This search looks for the pressure that brings the minimum direct gap of O (C2/m) to 1.03 eV, to within 0.02 eV, using LDA calculations in GPAW. Before these calculations, all structures had been relaxed with r2SCAN+D3(BJ). Only the settings 0, 1.5, 3, 4.5 and 6 GPa are supported for runs.

The first run, at 0 GPa, gives 1.22 eV.
With the first run at an end of the range and its value too high, only one direction is left to explore. The workflow continues with 3 GPa: 1.02 eV.
The target of 1.03 eV is met within the tolerance after two runs.
Between the runs, interpolation gives about 2.85 GPa for exactly 1.03 eV.